Which of 12 crystals of space group C2/m has a minimum direct gap of 1.21 eV, within 0.10 eV? The minimum direct gap is calculated for one candidate at a time with PBE in GPAW 26.7.0. Prior to these calculations, all structures were relaxed using r2SCAN. The table below gives the known mean atomic mass for every candidate.

| candidate | mean atomic mass (u) |
|---|---|
| Sr2HfSnO6 | 57 |
| TiGe3O8 | 33 |
| ScAlIn2N4 | 45 |
| CdPb3Se4 | 131 |
| Sr2HfTiO6 | 50 |
| NaAu3S2 | 113 |
| Cd2Sn3O8 | 55 |
| ZrSi2GeO8 | 29 |
| Sr2HfPbO6 | 66 |
| MgH4Cl2O2 | 15 |
| Sr2ZrHfO6 | 54 |
| Ge3SnTe4 | 106 |

For crystals of space group C2/m, previous results indicate that the minimum direct gap is mostly smaller where the mean atomic mass is higher. The choice of candidates is guided accordingly.

1. The search starts with TiGe3O8, and the result is 1.95 eV.
2. The last value being too high, Sr2ZrHfO6 follows, with a higher mean atomic mass of 54 u. It returns 3.90 eV.
3. Sr2ZrHfO6 does not follow the expected trend: its result lies further from the target. This shows that mean atomic mass is not all that counts. The search continues. Since the value exceeds the target, the next candidate has a higher mean atomic mass. This is NaAu3S2 (113 u), which yields 1.19 eV.

With this result inside the tolerance, the crystal is identified and the search stops.